Here the goal is a bulk modulus of 48.79 GPa for SiGeSn2 (P-4m2), to within 0.60 GPa, by adjusting the biaxial strain in the (001) plane. I did the calculations with PBEsol in Quantum ESPRESSO. For this I'm restricted to runs at 0, +1.2, +2.4 and +3.6 %.

At +2.4 % the first calculation gives 50.19 GPa. This is above the target, but one run isn't enough to know where to go, so the second run was at +1.2 %, giving 53.52 GPa. That moves the value the wrong way, so I went to +3.6 % instead. The result is 47.02 GPa. So the search ends without a match. The neighbours +2.4 % and +3.6 % straddle 48.79 GPa, and neither is close enough. I would report +2.4 %, which gave 50.19 GPa, and note that a linear estimate places the target near +2.9 %.